Which of the films that contain nitrogen has the desired density of states near the Fermi level

This section searches 11 films that contain nitrogen for one with a density of states near the Fermi level of 0.68 states/eV per atom, to within 0.01 states/eV per atom. Candidates are calculated one at a time with PBEsol in the unnamed plane-wave code.

The mean nearest-neighbour distance of each candidate, known from earlier calculations, is listed in the table below.

```
candidate	crystal structure	film	mean nearest-neighbour distance (Å)
VMoN2(11-20)	P-6m2	5.6 Å	1.99
Hf2TiN3(100)	P2_1/m	16.2 Å	2.12
Hf2Ti2C3N(11-20)	R-3m	4.7 Å	2.14
Th3Zr2N5(001)	–	13 Å, Zr at the surface	2.31
Hf2NbVN4(010)	Cm	7.8 Å	2.05
HfTiNbN3(11-20)	P3m1	9.3 Å	2.08
Th3Sc2N5(001)	–	13 Å, Sc at the surface	2.25
ThN(001)	rock salt	7.7 Å	2.50
Th3Ti2N5(001)	–	13 Å, Ti at the surface	2.19
HfN(10-10)	NiAs type	13.5 Å	2.22
Ta2CN(110)	Cmc2_1	8.2 Å	2.14
```

The choice was guided by a trend seen in earlier results for films that contain nitrogen, namely that a larger mean nearest-neighbour distance mostly comes with a lower density of states near the Fermi level. The search begins with HfTiNbN3(11-20), for which the calculation gives 0.48 states/eV per atom. This is too low, so a crystal with a smaller mean nearest-neighbour distance is tried next: VMoN2(11-20), whose mean nearest-neighbour distance is 1.99 Å. It gives 0.68 states/eV per atom. This crystal therefore meets the target of 0.68 states/eV per atom, and no further candidates need to be examined.